Problem: find the thickness of a film with (010) faces at which the density of states near the Fermi level of TaNbAl6 (C2/m) reaches 0.58 states/eV per atom within 0.03 states/eV per atom. The density of states near the Fermi level is calculated with PBEsol in VASP 6.6.1. The set of permitted settings is restricted to 3.8, 5.7, 7.7 and 9.6 Å.

The first run, at 3.8 Å, gives 1.00 states/eV per atom. With 5.7 Å, the next run gives 0.69 states/eV per atom. This setting was chosen because the first run, made at the outermost available setting, gave a value above the target, which leaves settings on one side only. The previous step did not go far enough, so the setting is moved on in the same direction, to 7.7 Å. This gives 0.58 states/eV per atom. The result lies within the tolerance, so the search ends here.